Which of 15 crystals of four elements has a Debye temperature of 442.09 K, within 20.00 K? I worked through them one at a time with PBEsol calculations in VASP 6.6.1.

For each candidate, the volume per atom is known from earlier calculations and is shown below.

| candidate | volume per atom (Å³) |
|---|---|
| Zn2Cd2TeS3 (R3m) | 23.93 |
| LuScP2O8 (I-4m2) | 10.97 |
| InBPN (R3m) | 13.74 |
| Al3BAs2P2 (Pm) | 19.08 |
| Mg4TeSeS2 (P3m1) | 25.87 |
| In3SbAsP (Pm) | 29.25 |
| YAlInN3 (P3m1) | 11.74 |
| Al3Ga2AsP4 (R3m) | 20.80 |
| ZnGa2SiAs4 (I-42m) | 22.02 |
| PdPt3Te5Se3 (R3) | 22.04 |
| Ba2NiWO6 (Fm-3m) | 12.85 |
| LiMgPtSn (F-43m) | 16.50 |
| BiSbTe2Se (C2) | 30.50 |
| Sc3Ga2InN6 (P3m1) | 13.44 |
| CdHgSeS (P3m1) | 26.88 |

For crystals of four elements, earlier results show that those with a larger volume per atom mostly have a lower Debye temperature, so I used that to guide the choice.

The first candidate is Mg4TeSeS2, and its Debye temperature comes out as 252.78 K. The value is too low, so Al3BAs2P2 is tried next for its smaller volume per atom of 19.08 Å³. It gives 488.27 K. Linearly, the last two results point to a volume per atom of about 20.41 Å³. The nearest remaining crystal is Al3Ga2AsP4 with 20.80 Å³. It comes out at 450.30 K. That matches 442.09 K, so this is the crystal I was after, found in three runs.